At which share of Nb replaced by Ti does the volume per atom of ZrNbN2 (P4/mmm) equal 10.678 Å³, within 0.020 Å³? PBEsol calculations in the unnamed plane-wave code are used to answer this. Runs are available at 0, 33.3, 66.7 and 100 % and at no intermediate or further settings.

At 33.3 %, the first calculation gives 10.975 Å³. The result is too high. A second run at 100 % is needed to see the direction of the change and gives 10.691 Å³. Since this is close enough to 10.678 Å³, the search is complete.